Task: find the biaxial strain in the (001) plane at which the density of LaCN2Cl (P2_1/m) reaches 4.54 g/cm³, within 0.01 g/cm³. Calculations with MACE-MPA-0 in MACE answer this. The answer must come from runs at -3.6, -2.4, -1.2 and 0 %, since these are the only settings that can be computed.

Starting at -1.2 % gives 4.50 g/cm³. The value is too low. Since stretching a crystal usually lowers its density, the next run uses -3.6 %, which gives 4.57 g/cm³. A straight-line estimate gives about -2.6 %. The nearest setting, -2.4 %, yields 4.55 g/cm³. The result lies within the tolerance, and no further runs are needed.